The search covered 14 crystals of three elements, and the aim was a density of 6.41 g/cm³, within 0.20 g/cm³. The density was obtained for each candidate in turn with HSE06+D3(BJ) in the unnamed code. For every candidate, the mean atomic mass had been known beforehand. The values are given below.

```
candidate	mean atomic mass (u)
H6Se4C13 (P-1)	21
HfTiO6 (Pm)	40
H5C9Cl (P-1)	10
Ga4Te3Se (Pm)	93
GaInS3 (Cmc2_1)	56
H3C4O (P2_1/c)	8
Ga4Se3S (Cm)	68
MgH6C2 (P2_1/c)	6
TeH3C4 (P2_1/c)	22
C4S3Br4 (P-1)	42
SeCO (R3m)	36
Ga4SeS3 (Cm)	57
H10C15O2 (P-1)	8
Hf3SeS5 (R3)	86
```

The selection was guided by earlier results for crystals of three elements, in which the density was mostly higher where the mean atomic mass was higher.

The search began with H3C4O, which gave 1.35 g/cm³. The value lay below the target. The next candidate therefore had a higher mean atomic mass: Hf3SeS5, with 86 u, which gave 6.59 g/cm³. This crystal was therefore the one sought, and the search ended after two runs.